### On finding a specified minimum direct gap among crystals of three elements

This section searches 17 crystals of three elements for a minimum direct gap of 4.06 eV within 0.10 eV, calculating one candidate at a time with r2SCAN+rVV10 in VASP. Before these calculations, the structures were relaxed with r2SCAN. The candidates are listed below with their mean atomic mass, which is known beforehand.

```
candidate         mean atomic mass (u)
AlGaS3 (Cc)                         39
Rb2SnCl6 (Fm-3m)                    56
ScAlN2 (Pmmn)                       25
CsTaS3 (P6_3mc)                     82
ZnGeAs2 (I-42d)                     72
SnSiO4 (I4_1md)                     35
YTaS4 (C2/c)                        66
MgCdO2 (Pmmn)                       42
BiVO4 (I4_1/amd)                    54
In6P5N (P31m)                       71
Sc5AlN6 (C2/m)                      28
Ca4CI4 (I4/mmm)                     76
TiSiO4 (P2)                         23
SrZrO3 (P4/mbm)                     45
Hf3TiO8 (P-43m)                     59
Ca2SiO4 (Pnma)                      25
ZrTiO4 (Pmmm)                       34
```

The selection relies on a trend found earlier for crystals of three elements: a higher mean atomic mass mostly accompanies a smaller minimum direct gap.

The first calculation, for MgCdO2, yields a minimum direct gap of 2.17 eV. The result falls short of the target. The next candidate is therefore TiSiO4, whose mean atomic mass is lower at 23 u. Its result is 4.04 eV. With this result the search among the crystals is complete, after two runs.